### Matching a desired maximum zone-centre phonon frequency without LO shift within crystals of space group P2/c

Among 9 crystals of space group P2/c, the one with a maximum zone-centre phonon frequency without LO shift of 208 cm⁻¹, within 30 cm⁻¹, was sought. The maximum zone-centre phonon frequency without LO shift was calculated for one candidate at a time with PET-MAD-S 1.6 in UPET. The candidates are listed below together with their volume per atom, as determined in earlier calculations.

| candidate | volume per atom (Å³) |
|---|---|
| PdSn2Pb2 | 26.198 |
| ZrSiO4 | 11.177 |
| AlAgMo2O8 | 11.385 |
| AlAgTe2O8 | 11.659 |
| ZrTiO4 | 12.856 |
| KSbSe2 | 33.181 |
| CsSbSe2 | 39.971 |
| ZrHfO4 | 14.216 |
| MgWS4 | 20.233 |

In the search, use was made of the tendency, seen in earlier results for crystals of space group P2/c, of a larger volume per atom to go mostly with a lower maximum zone-centre phonon frequency without LO shift.

A value of 797 cm⁻¹ was obtained for the first candidate, AlAgTe2O8.

The target having been exceeded, KSbSe2 was chosen for its larger volume per atom of 33.181 Å³. Its calculation gave 219 cm⁻¹.

The result matches the target of 208 cm⁻¹, and the search among the crystals was ended.